**Finding the biaxial strain in the (10-10) plane at which NaFeN (P6_3mc) reaches a given in-plane stress**

Using PBEsol in SIESTA, we search for the biaxial strain in the (10-10) plane at which the in-plane stress of NaFeN (P6_3mc) lies within 0.2 GPa of -1.0 GPa. In this exercise the calculations can be carried out only at the settings -1, -0.5, +0.5 and +1 %, so the answer must be chosen from among these values.

Our first run is made at +0.5 %, and it gives 0.8 GPa. At this stage the value is too high. It is known that more stretching needs more tensile stress, and so the setting -1 % should bring the value closer to the target. The run gives -1.8 GPa. If the last two results are joined by a straight line, the target falls at about -0.54 %. We calculate at -0.5 %, the available setting nearest to it, and get -1.0 GPa. This meets the target: at -0.5 % the value is -1.0 GPa, after three runs in all.